The biaxial strain in the (0001) plane at which Co3RuSi4 (R3) reaches the strain normal to the plane I was after

For Co3RuSi4 (R3), I searched for the biaxial strain in the (0001) plane that sets its strain normal to the plane to -1.5 %, within 0.2 %, using MACE-MPA-0 in MACE. Only the following settings could be computed: -2, -1, +1 and +2 %.

My first run, at +1 %, gives -0.7 %. So far the value was too high. It is well established that a crystal that is stretched in a plane usually gets thinner across it, so the next setting to try was +2 %, and it gave -1.4 %. That is close enough to the target of -1.5 %, so the search ends after two runs.